This memo records a search for the biaxial strain in the (100) plane at which GeSnO4 (P2_1/c) has a band gap of 0.73 eV, within 0.01 eV, using PBE in VASP. Runs are available only at the following settings: -1.5, -0.75, 0, +0.75 and +1.5 %.

Starting at +0.75 %, the calculation gives 0.68 eV. Since the result falls short of the target and a single point gives no direction, a probe at 0 % follows. It returns 0.73 eV. This is within tolerance of the target, and the search ends.